This search looks for the biaxial strain in the (001) plane that brings the density of Si3Sn (P-4m2) to 3.699 g/cm³, with a tolerance of 0.010 g/cm³, using LDA calculations run in GPAW. Only the settings -3, -1.5, 0, +1.5 and +3 % were available for the runs.

The initial setting is +3 %, and it gives 3.588 g/cm³. Because stretching a crystal usually lowers its density, a result that is too low tells us which side of the range to try next. We therefore choose +1.5 % and obtain 3.644 g/cm³.

Based on a linear estimate through the last two runs, the target should lie at about 0.0 %. At 0 %, the nearest available setting, the result is 3.704 g/cm³. The search is therefore complete after three runs.

For reference, every run from the preceding steps is collected here in chronological order.

```
strain (%),density (g/cm³)
3,3.588
1.5,3.644
0,3.704
```